Target: maximum zone-centre phonon frequency without LO shift of KSn2Cl5 (I4/mcm) equal to 255 cm⁻¹ ± 1 cm⁻¹, varying the pressure. Method: r2SCAN, run in the unnamed code. Runs can be performed at 0, 1, 2 and 4 GPa, and at no other setting.

The first run, at 0 GPa, gives 260 cm⁻¹.

With 2 GPa, the next run gives 251 cm⁻¹. This setting was chosen because the first run, made at the outermost available setting, gave a value above the target, which leaves settings on one side only.

Assuming a straight line through the last two results, the target lies near 1.1 GPa. The run is made at the closest available setting, 1 GPa, and gives 255 cm⁻¹.

The result lies within the tolerance, so the search ends here.